The aim is the biaxial strain in the (001) plane at which the volume per atom of WO3 (P4/ncc) comes to 13.385 Å³, within 0.040 Å³. The runs use r2SCAN in VASP. No setting other than -2, -1, 0, +1 and +2 % can be run.

Starting at 0 %, the value is 13.592 Å³.

The value so far is too high. Since stretching a crystal usually gives it more volume, the next run uses -2 %, which gives 13.173 Å³.

Drawing a straight line through the last two points puts the target near -1.0 %. At -1 %, the nearest available setting, the value is 13.374 Å³.

The value falls within the tolerance, and no further runs are needed.

The complete list of runs, in the sequence they were carried out, is given here.

| strain (%) | volume per atom (Å³) |
|---|---|
| 0 | 13.592 |
| -2 | 13.173 |
| -1 | 13.374 |